To find at which biaxial strain in the (001) plane the mean nearest-neighbour distance of CsF (rock salt) comes to 2.9115 Å, within 0.0040 Å, we ran calculations with PET-OMAD-S in UPET 0.3.1. Only the settings -3, -2, -1 and 0 % can be used for the calculations.

The first run, at 0 %, gives 2.9729 Å. So far the result is too high. It is known that stretching a crystal usually moves its atoms apart, and this points to -1 % as the next setting. That run gives 2.9433 Å.

The straight line through the last two points crosses the target at about -2.1 %. Running at -2 %, the closest available setting, gives 2.9136 Å. That is within the accepted range of the target, so the search finishes here.

The runs discussed so far are summarized below, in the sequence in which they were performed.

| strain (%) | mean nearest-neighbour distance (Å) |
|---|---|
| 0 | 2.9729 |
| -1 | 2.9433 |
| -2 | 2.9136 |